Calculations with PBE+D3(BJ) in VASP are used to locate the biaxial strain in the (001) plane at which the in-plane stress of Mo4Se7S (Pm) equals -7.554 GPa to within 0.700 GPa. Runs are available only at -3, -1.5, +1.5 and +3 %.

The search starts at +3 %, where the value is 5.979 GPa.

The last result is too high. Given that more stretching needs more tensile stress, the search continues with -1.5 %. The result there is -3.794 GPa.

The last two results, joined by a straight line, point to about -3.2 %. We run the nearest available setting, -3 %, and obtain -7.842 GPa.

The value falls inside the tolerance, and the search ends here.